This part asks at which pressure the lattice parameter a of Zn2GeSbP (P4mm) comes to 3.93 Å, with a tolerance of 0.01 Å. To answer this, calculations were run with PBE in Quantum ESPRESSO 7.5. Only a fixed set of settings is available for the runs, namely 0, 1.5, 3 and 6 GPa.

At 0 GPa, the first calculation gives 3.97 Å. Because pressure usually shortens the lattice parameters, and the value at this point is too high, it makes sense to move to 3 GPa. This run gave 3.89 Å. The last two results suggest, using a straight line, that the target lies at about 1.5 GPa. The run at 1.5 GPa, the nearest available setting, gives 3.93 Å. This result is close enough to the target of 3.93 Å, and the search stops after three runs.